### Crystals that contain tantalum screened by formation energy

Out of 10 crystals that contain tantalum, one with a formation energy of -0.307 eV/atom is sought, within 0.030 eV/atom. Each candidate is calculated in turn with PET-OMAD-S in UPET.

The known mean atomic masses of the candidates are listed below.

| candidate | mean atomic mass (u) |
|---|---|
| TaInSe2 (P-6m2) | 113 |
| Ti2TaMoSi4 (Pmm2) | 61 |
| TiTaAl2 (P4/mmm) | 71 |
| TaPt2W5 (P-4m2) | 186 |
| TaGe2Pb (P-4m2) | 133 |
| ScTaC2 (Fd-3m) | 62 |
| Ta3Cu (Cu3Au type) | 152 |
| Ta4BC (I422) | 124 |
| TaNb2Ru3 (P4/mmm) | 112 |
| ZrTiTaAl5 (P4/mmm) | 57 |

Earlier results for crystals that contain tantalum show that those with a higher mean atomic mass mostly have a higher formation energy. This guides the choice of the next candidate.

For a start, ZrTiTaAl5 is taken. Its formation energy is -0.347 eV/atom.

The result is below the target. A crystal with a higher mean atomic mass is next, Ti2TaMoSi4 at 61 u, and it gives -0.464 eV/atom.

The rule of thumb fails for Ti2TaMoSi4, whose result moved away from the target. The mean atomic mass is only part of the picture. The search goes on. Since the value is too low, TiTaAl2 is chosen next for its higher mean atomic mass, 71 u. It gives -0.326 eV/atom.

This is the crystal the search was aiming for.